Calculations with r2SCAN, performed in VASP, are used to locate the biaxial strain in the (001) plane at which SrCaHf2O6 (I-42m) has a density of 7.71 g/cm³, within 0.02 g/cm³. Calculations are available only at the following settings: -3.6, -2.4, -1.2 and 0 %.

A first calculation at 0 % yields 7.31 g/cm³.

It is well established that stretching a crystal usually lowers its density. As the current result was too low, the setting -1.2 % was the sensible next choice, and it returned 7.44 g/cm³.

A straight line through the previous two results meets the target at approximately -3.7 %. Running at the nearest available setting, -3.6 %, gives 7.71 g/cm³.

This meets the target within the tolerance, and three runs were needed in all.

The table below lists every run described above, in the order in which the runs were carried out.

| strain (%) | density (g/cm³) |
|---|---|
| 0 | 7.31 |
| -1.2 | 7.44 |
| -3.6 | 7.71 |